## Exercise: finding a wanted Debye temperature among crystals of space group P4/mmm

The task is to find, among 12 crystals of space group P4/mmm, a crystal with a Debye temperature of 556.5 K, within 10.0 K. The Debye temperature is computed for one candidate after another, using MACE-MPA-0 in MACE. The following table lists the mean atomic mass of each candidate, which is known beforehand.

| candidate | mean atomic mass (u) |
|---|---|
| CsLiNb2O6 | 42.17 |
| Sr3Nb2SnO9 | 47.42 |
| Mn2CoNi | 56.88 |
| NaLaHf2O6 | 61.49 |
| Ta4WMo5 | 138.74 |
| SrMgTe2 | 91.78 |
| Ti4CuPd | 60.24 |
| Ba2ScTaO6 | 59.66 |
| TiAl | 37.42 |
| Sr2NbRuO6 | 46.52 |
| CaTiSO2 | 30.40 |
| Nd2TiAlO6 | 45.93 |

Earlier results for crystals of space group P4/mmm show a trend. Those with a higher mean atomic mass mostly have a lower Debye temperature. We use this to guide the choice.

The search begins with Mn2CoNi, which gives 471.8 K.

The result falls short of the target. The next candidate should have a lower mean atomic mass. We take TiAl, whose mean atomic mass is 37.42 u, and obtain 562.4 K.

The value matches the target within the tolerance. This crystal is the one sought, found after two runs.